This search looks for the biaxial strain in the (001) plane at which the minimum direct gap of PbZrO3 (Amm2) comes to 2.862 eV, within 0.004 eV. Each run uses PBE in VASP. Only the values -1, 0, +1 and +2 % can be sampled in the calculations.

The first run, at 0 %, gives 2.921 eV. This is too high. One run does not show which way to go, so a second run is made at +1 %. It gives 2.894 eV. From a straight line through the last two points, the target lies at about +2.2 %. The run at +2 % gives 2.863 eV. This meets the target of 2.862 eV within the tolerance. The search ends.